The question here is at which thickness of a film with (010) faces the mean nearest-neighbour distance of ZnSiS3 (Cc) reaches 2.128 Å, within 0.002 Å. We'll answer it with PBEsol calculations in Quantum ESPRESSO 7.5. The runs are limited to 5.6, 11.1, 16.7 and 22.2 Å, with nothing in between.

We start at 16.7 Å and get 2.124 Å. The value is below the target, but one run doesn't tell us which way to move. At 11.1 Å we get 2.117 Å. That moved us away from the target. Next is 22.2 Å, on the other side, giving 2.128 Å. That lands inside the tolerance around the target of 2.128 Å, so we stop.